**The biaxial strain in the (001) plane required for a target longitudinal speed of sound of SiGe (zinc blende)**

Which biaxial strain in the (001) plane gives SiGe (zinc blende) a longitudinal speed of sound of 6.36 km/s, within 0.01 km/s? Runs with PBEsol in Quantum ESPRESSO settle the question. Calculations are available only at the following settings: -1.5, -1, -0.5 and 0 %.

A first run is made at 0 %. It gives 6.32 km/s. Because the first setting lay at the limit of the range and the value came out too low, only one side is left to search. The run at −0.5 % gives 6.36 km/s. With this value inside the tolerance, the search is complete after two runs.